# Finding the biaxial strain in the (0001) plane that gives AlH3 (R-3c) a chosen band gap

Using revPBE in FLEUR MaX-R8.1, we look for the biaxial strain in the (0001) plane that gives AlH3 (R-3c) a band gap of 2.616 eV, within 0.004 eV. The geometry of each crystal comes from an earlier relaxation with PBEsol, which is a different method from the one used here. We are restricted to the settings -0.75, 0, +0.75 and +1.5 %, since these are the only ones for which calculations can be run.

A first calculation at 0 % yields 2.676 eV.

That lies above the target, but from one point we cannot yet tell the direction. A second run at +0.75 % gives 2.653 eV.

The last two runs, joined by a straight line, point to roughly +1.96 %. At +1.5 %, the nearest available setting, the result is 2.614 eV.

That is within the tolerance, and the search stops here.